La3ScGe3 (P-6m2): choosing the pressure to obtain a given volume per atom

Calculations with VASP, using LDA, are employed to determine the pressure at which the volume per atom of La3ScGe3 (P-6m2) equals 25.70 Å³ to within 0.09 Å³. Calculations are, however, available only at 0, 1.5, 3 and 4.5 GPa, so the answer must be drawn from these settings alone.

The calculation at 0 GPa returns 26.86 Å³. Because pressure lowers the volume per atom, a value that is too high indicates which side of the range to explore. The next run, at 1.5 GPa, yields 26.24 Å³. A linear estimate from the last two points places the target near 2.8 GPa, so the next run is at 3 GPa, the closest setting available. It gives 25.68 Å³. The target of 25.70 Å³ is thereby met to within the tolerance, and the search stops here.